**Maximum gap near the Fermi level of point defects in crystals that contain silicon: selection of a candidate**

This section searches 10 point defects in crystals that contain silicon for a maximum gap near the Fermi level of 3.097 eV, with a tolerance of 0.200 eV. The maximum gap near the Fermi level of each candidate is computed in turn with VASP at the r2SCAN level. The following table gives the distance to the site's neighbours of every candidate. These values come from earlier calculations.

| candidate | crystal structure | defect | mean distance to neighbours (Å) |
|---|---|---|---|
| SiN2 | Pa-3 | Ge-doped, cell of 24 atoms | 1.97 |
| SiGe | Imm2 | 10% S | 2.86 |
| CdSiP2 | I-42d | Sb-doped, cell of 32 atoms | 2.57 |
| Si2GeN4 | Imma | C-doped, cell of 28 atoms | 1.94 |
| Si5Ge3 | Pm | As-doped, cell of 32 atoms | 2.45 |
| Si3Sn3N8 | P-6 | S-doped, cell of 28 atoms | 2.16 |
| Mg2SiGeN4 | Pc | S-doped, cell of 32 atoms | 2.30 |
| ScInSi2O7 | C2 | Cd-doped, cell of 44 atoms | 2.32 |
| TiSiO4 | F-43m | 25% Al | 1.74 |
| Mg2SiO4 | Cmc2_1 | Ga-doped, cell of 42 atoms | 1.98 |

For point defects in crystals that contain silicon, earlier results indicate that the maximum gap near the Fermi level is mostly smaller when the distance to the site's neighbours is larger. This rule guided the next choice.

The first candidate is TiSiO4 with 25% Al, with a maximum gap near the Fermi level of 4.498 eV.

Too high a value calls for a larger distance to the site's neighbours. The next candidate, Ge-doped SiN2 with 1.97 Å, gives 4.896 eV.

The value for Ge-doped SiN2 is further from the target than expected from its distance to the site's neighbours, which shows that distance to the site's neighbours is not all that counts. Since the value is too high, the next candidate should have a larger distance to the site's neighbours. S-doped Mg2SiGeN4 (2.30 Å) is chosen and gives 3.143 eV.

Since the result agrees with 3.097 eV, this crystal is the one that was looked for.